The task is to find the share of In replaced by Al that brings the mean nearest-neighbour distance of InN (wurtzite) to 2.02 Å, within 0.01 Å. Calculations with PBEsol in GPAW answer it. At present the workflow accepts just the settings 0, 25, 50, 75 and 100 %.

At 50 %, the first calculation yields 1.96 Å. This is too low, and one run does not show which way to go, so we make a second run at 0 %. It gives 2.15 Å.

By a linear estimate, the target lies at about 34 %. The run at 25 %, the nearest available setting, gives 2.02 Å. This falls within the tolerance, which completes the search in three runs.